Screening films with (11-20) faces for a chosen value of ionisation energy

Which of the 9 films with (11-20) faces has an ionisation energy of 4.9 eV, within 0.1 eV? We calculate the ionisation energy of one candidate after another with HSE06 in VASP. The geometries were taken from an earlier relaxation with r2SCAN, a method different from the one used here. For reference, the table lists the band gap of each candidate, taken from earlier calculations.

```
candidate         crystal structure    film  band gap (eV)
LaLuO3(11-20)                  P3m1   5.6 Å          3.604
Mg2Cd3Te5(11-20)                R3m   4.6 Å          3.064
ZnIn4P4S(11-20)                 R3m   6.2 Å          1.342
Li5NCl2(11-20)                 R-3m   9.0 Å          2.523
AlTlAsP(11-20)                 P3m1  12.3 Å          1.082
In2AsP(11-20)                   R3m   8.4 Å          1.725
Sr2Au2AsP(11-20)              P-6m2   6.6 Å          0.436
MgO(11-20)                 wurtzite  16.5 Å          4.718
Cd2TeS(11-20)                   R3m   4.4 Å          2.931
```

Since earlier results for films with (11-20) faces show that a larger band gap mostly comes with a higher ionisation energy, we choose the next candidate with this in mind.

1. The search starts with Li5NCl2(11-20), for which the result is 4.1 eV.
2. The result is too low, so we pick LaLuO3(11-20), which has a larger band gap of 3.604 eV. Its calculation gives 4.9 eV.

This is the crystal we were looking for, so the search ends here after two runs.